The question addressed here is which biaxial strain in the (001) plane brings the mean nearest-neighbour distance of Al2AsP (Pmn2_1) to 2.3786 Å, to within 0.0020 Å, and it is answered by a series of PET-OMAD-S calculations with UPET 0.3.1. Within the present set of calculations, the setting can take only the values -0.8, 0, +0.8 and +1.6 %, and values in between are not accessible.

The first run, at 0 %, gives 2.3898 Å. As the current result is too high and stretching a crystal usually moves its atoms apart, the search continues on the side this indicates, with -0.8 %. That run gives 2.3782 Å. With this value inside the tolerance, the search is complete after two runs.